**Choice of biaxial strain in the (0001) plane to reach a specified density for Y2MgTe4 (P-6m2)**

Using MACE 0.3.16 with MACE-MPA-0, a series of runs is made to locate the biaxial strain in the (0001) plane at which the density of Y2MgTe4 (P-6m2) matches 4.07 g/cm³ to within 0.01 g/cm³. Calculations can be run only at the following settings: -1, 0, +1 and +2 %.

The first run, at 0 %, gives 4.12 g/cm³. It is known that stretching a crystal usually lowers its density. With the present value too high, the search therefore moves to +2 %, which returns 4.00 g/cm³. On a linear estimate from the two most recent runs, the target lies near +0.8 %. A run at +1 %, the nearest available setting, gives 4.06 g/cm³. This is within tolerance of the target, so the search ends here.